### Locating the biaxial strain in the (001) plane that yields a desired band gap for Sr2HfTiO6 (I4/m)

Using Quantum ESPRESSO 7.5 with PBE, we search for the biaxial strain in the (001) plane that brings the band gap of Sr2HfTiO6 (I4/m) to 2.61 eV within 0.01 eV. Only the settings 0, +0.75, +1.5 and +2.25 % are admissible for the calculations.

At +2.25 %, the initial calculation yields 2.54 eV. The first run used a setting at one end of the available range and gave a value below the target, so only settings on one side remain. The next run, at +1.5 %, gives 2.61 eV. This value falls inside the tolerance, which concludes the search.